Setting the strain normal to the plane of ZrTi2NbSi6Ge2 (C222) through the biaxial strain in the (010) plane

The aim here is to find the biaxial strain in the (010) plane at which ZrTi2NbSi6Ge2 (C222) has a strain normal to the plane of -0.3 %, within 0.1 %, using PET-OMat-S calculations in UPET. No intermediate settings are available, as runs are limited to -1.6, -0.8, +0.8 and +1.6 %.

The first run, at -1.6 %, gives 0.7 %. At this point the result is too high. It is known that a crystal that is stretched in a plane usually gets thinner across it, so the search moves to +0.8 %, obtaining -0.3 %. As this falls within the tolerance, the search is complete after two runs.